Our goal here is a lattice parameter a of 3.193 Å for WSi2 (I4/mmm), within 0.001 Å. We vary the pressure and calculate each setting with PBEsol in the unnamed plane-wave code. The runs are limited to 0, 2, 4 and 6 GPa, and nothing in between.

Our first try is at 0 GPa, and it comes out at 3.202 Å. Right now we are too high. Here the physics helps: pressure usually shortens the lattice parameters. That points us to 4 GPa, which gives 3.183 Å.

A straight line through our last two results says about 1.9 GPa. We pick 2 GPa, the setting nearest to it, and get 3.193 Å. We are within the tolerance now, so we can stop. In total it takes three runs.